## Search over share of Na replaced by K for a prescribed mean nearest-neighbour distance of Na2Se (antifluorite)

The question is at which share of Na replaced by K the mean nearest-neighbour distance of Na2Se (antifluorite) equals 3.308 Å, to within 0.020 Å. It is answered by PBEsol calculations carried out in VASP. Runs are available only at the following settings: 0, 12.5, 50, 87.5 and 100 %.

The initial calculation at 50 % yields 3.137 Å. The value is too low, and the direction of change is not yet known. A second run at 12.5 % gives 2.952 Å. A straight line through the last two runs reaches the target at about 85 %. The nearest available setting is 87.5 %, which gives 3.231 Å. Moving further in the same direction, to 100 %, gives 3.299 Å. The search is terminated: the tolerance is satisfied after four runs.